The volume per atom of AlSb (zinc blende) and the pressure needed to reach a given value

Our aim is to find the pressure at which AlSb (zinc blende) has a volume per atom of 28.179 Å³, within 0.050 Å³. To this end we carry out a series of PBEsol calculations in Quantum ESPRESSO 7.5. Here the choice is limited: a run can be performed at 0, 0.5, 1 and 2 GPa, and at no other setting.

Our first run is made at 1 GPa and returns 28.640 Å³. So far the result is too high. Physics tells us that pressure lowers the volume per atom, and following that hint we move to 2 GPa, where the value comes out at 28.170 Å³. That falls within the tolerance, so no further runs are needed, and the search is complete after two runs.